### Mean nearest-neighbour distance of LaPd2Ge2 (I4/mmm) as a function of strain along [100] under uniaxial stress

This section determines, by SevenNet-0 calculations in SevenNet 0.13.0, the strain along [100] under uniaxial stress that brings the mean nearest-neighbour distance of LaPd2Ge2 (I4/mmm) to 2.693 Å within 0.001 Å. Runs can be performed at 0, +1, +2 and +3 %, and at no other setting.

Starting at 0 %, the result is 2.710 Å. An extreme setting was used first and gave a value above the target. The search is thus confined to the settings on the opposite side, of which +2 % is taken next. It yields 2.698 Å. Assuming a straight line through the last two results, the target lies near +2.8 %. The run is made at the closest available setting, +3 %, and gives 2.693 Å. With this result the target of 2.693 Å is reached within the tolerance, and the search stops.